This section describes a search among 9 crystals that contain zinc for a density of 2.968 g/cm³, within a tolerance of 0.200 g/cm³. Each candidate was calculated in turn with PBE as implemented in CP2K 2026.2. For all candidates, the mean atomic mass is already known. The values are given in the following table.

\begin{tabular}{lr}
\hline
candidate & mean atomic mass (u) \\
\hline
Zr2HfZn (Heusler) & 107 \\
ZnSiCl6 (R-3) & 38 \\
Zn7Se2S5 (R3m) & 55 \\
Zn2AuPd (Heusler) & 109 \\
ZnCdHgTe3 (Cm) & 127 \\
ZnCd2HgS4 (P3m1) & 77 \\
ZnNi3C (Pm-3m) & 51 \\
Mg4ZnCdO6 (P-3m1) & 31 \\
ZnGeAsP (I2\_12\_12\_1) & 61 \\
\hline
\end{tabular}

For crystals that contain zinc, earlier results indicate that the density is mostly higher where the mean atomic mass is higher. The choice of candidates follows this trend.

1. We started with Zr2HfZn, which gives 8.659 g/cm³.
2. The value lies above the target. A crystal with a lower mean atomic mass is therefore next: ZnSiCl6, whose mean atomic mass is 38 u. It gives 2.989 g/cm³.

The search is complete: this is the crystal being looked for.